### Finding the biaxial strain in the (0001) plane that gives AlInAsP (R3m) a chosen mean nearest-neighbour distance

We want the biaxial strain in the (0001) plane at which AlInAsP (R3m) has a mean nearest-neighbour distance of 2.4512 Å. A deviation of up to 0.0010 Å is acceptable. The calculations use PET-OMat-S in UPET 0.3.1. Only the settings 0, +1, +2 and +3 % are open to us.

We begin at +1 %. The result is 2.4594 Å. So far the value is too high. We know that stretching a crystal usually moves its atoms apart. The search therefore moves to 0 %. The result is 2.4507 Å. This meets the target within the tolerance. The search took two runs.